Locating a crystal with a specified formation energy among crystals that contain aluminium

Among 8 crystals that contain aluminium, we look for one whose formation energy lies within 0.0500 eV/atom of -0.6121 eV/atom. The calculations use the unnamed code at the r2SCAN level, one candidate at a time. The volume per atom of each candidate is known from earlier calculations and is listed below.

| candidate | volume per atom (Å³) |
|---|---|
| Al5BP6 (Cm) | 18.9 |
| Mg2AlAgTe4 (I-42m) | 32.3 |
| ScAlCu2O4 (P-3m1) | 11.3 |
| ZrAlCN (R3m) | 11.0 |
| Al5InSb6 (P31m) | 30.3 |
| AlIn (R-3m) | 21.3 |
| AlCd2AgO4 (I-42m) | 14.3 |
| AlInAu2O4 (R-3m) | 12.9 |

In earlier results for crystals that contain aluminium, crystals whose volume per atom is larger mostly have a formation energy that is higher as well. This trend steers the search.

First, AlInAu2O4 is calculated, giving -1.5301 eV/atom.

Too low. The next choice is AlIn, whose volume per atom of 21.3 Å³ is larger, and it yields 0.2164 eV/atom.

Drawing a straight line through the two most recent results points to a volume per atom near 17.3 Å³. We therefore try Al5BP6 (18.9 Å³) and obtain -0.6039 eV/atom.

This crystal meets the target of -0.6121 eV/atom, which concludes the search after three runs.